Among 10 crystals of three elements, one with an elastic constant C13 of 87 GPa, to within 6 GPa, is sought. Each candidate is calculated in turn with LDA in the unnamed plane-wave code. Below is the volume per atom of each candidate, taken from earlier calculations.

```
candidate  structure  volume per atom (Å³)
ScAlO3           R-3                   9.7
Sb2SeO2       I4/mmm                  16.2
KNaGa3        I4/mmm                  23.9
Mn3Ge2Pb      P6/mmm                  15.2
ScGa2N3         P3m1                  11.9
Ta2VN3           R32                   9.8
MgSiN2           R3m                  10.5
TiSnS4           I-4                  23.6
Mn4FeCo3      P4/mmm                  10.6
NbSiC2        P6_3mc                  11.9
```

Among crystals of three elements, a larger volume per atom has mostly gone with a lower elastic constant C13 in earlier results. The search uses this to pick the next candidate.

For ScGa2N3, the first candidate, the elastic constant C13 comes out as 116 GPa. Too high, so the search moves to a larger volume per atom. Sb2SeO2, with 16.2 Å³, gives 52 GPa. A linear estimate from the last two results gives a volume per atom of about 13.8 Å³. Of the remaining candidates, Mn3Ge2Pb (15.2 Å³) is closest. It yields 85 GPa. This is the crystal sought. The search took three runs.